To find which of 8 films that contain yttrium has a density of states near the Fermi level of 0.61 states/eV per atom, within 0.08 states/eV per atom, we run PBEsol calculations in GPAW on one candidate at a time. We start from the mean nearest-neighbour distance values of the candidates, which come from earlier calculations:

<table>
<tr><th>candidate</th><th>crystal structure</th><th>film</th><th>mean nearest-neighbour distance (Å)</th></tr>
<tr><td>YRh(110)</td><td>CsCl type</td><td>12.0 Å</td><td>2.8673</td></tr>
<tr><td>YIn3(111)</td><td>Cu3Au type</td><td>5.3 Å</td><td>3.0052</td></tr>
<tr><td>Ba3Y2Si10(11-20)</td><td>–</td><td>10 Å, Y at the surface</td><td>2.6950</td></tr>
<tr><td>LuY(10-10)</td><td>R-3m</td><td>4.0 Å</td><td>3.2801</td></tr>
<tr><td>Cs5K2Y7(10-10)</td><td>–</td><td>8 Å, K at the surface</td><td>3.4918</td></tr>
<tr><td>LaY2(11-20)</td><td>P-6m2</td><td>3.6 Å</td><td>3.3932</td></tr>
<tr><td>YSi2(11-20)</td><td>P6/mmm</td><td>4.1 Å</td><td>2.6183</td></tr>
<tr><td>YAlSi(110)</td><td>Cmcm</td><td>11.1 Å</td><td>2.7020</td></tr>
</table>

Earlier results show a rule for films that contain yttrium: if the mean nearest-neighbour distance is larger, the density of states near the Fermi level is mostly higher too. The choice follows this rule.

Starting with YIn3(111), we get a density of states near the Fermi level of 0.78 states/eV per atom. Too high. We pick a crystal with a smaller mean nearest-neighbour distance, YRh(110) (2.8673 Å), and get 0.65 states/eV per atom. That matches 0.61 states/eV per atom closely enough, and we have found our crystal.